**Target transverse strain for Si7Ge5 (P3m1): a scan over strain along [1-100] under uniaxial stress**

The aim is to find the strain along [1-100] under uniaxial stress at which the transverse strain of Si7Ge5 (P3m1) reaches 0.23 %, within 0.05 %. Calculations with Tersoff in LAMMPS answer this. The set of possible settings was limited to -2, -1, +1 and +2 %.

At +2 %, the calculation yields -0.44 %. The value obtained so far is too low. Since a crystal that is stretched in one direction usually shrinks across it, the search moves to +1 %. This run gives -0.23 %. A straight line through the last two runs reaches the target at about -1.2 %. The nearest available setting is -1 %. It gives 0.23 %. This is close enough to the target value of 0.23 %. The search therefore ends.